**Searching crystals of space group P-6m2 for a wanted density**

The task is to find, among 15 crystals of space group P-6m2, a crystal whose density is 7.73 g/cm³ within 0.20 g/cm³. The calculations use r2SCAN+rVV10 in VASP. They are done one candidate at a time.

We already know the mean atomic mass of every candidate. It is listed below:

| candidate | mean atomic mass (u) |
|---|---|
| HfSiO4 | 45.1 |
| MnTeS | 71.5 |
| TaWMo2Se8 | 99.0 |
| CdSnSe2 | 97.3 |
| ZnSnTeSe | 97.7 |
| SiC3 | 16.0 |
| ZnSnSe2 | 85.5 |
| W3MoO8 | 64.6 |
| Mo3SnS8 | 55.3 |
| AlBSbN | 43.4 |
| HgSnSe2 | 119.3 |
| CuAgSi4N6 | 30.6 |
| VMoP2F2 | 41.1 |
| TaInS2 | 90.0 |
| Al2B2AsN3 | 24.1 |

Among crystals of space group P-6m2, a higher mean atomic mass mostly goes with a higher density. Earlier results show this. It guides which candidate to try next.

We start with SiC3. The result is 2.14 g/cm³. The last result is too low. So the next candidate has a higher mean atomic mass: TaWMo2Se8, at 99.0 u. It gives 7.79 g/cm³. The target was 7.73 g/cm³. This crystal meets it, so the search stops here.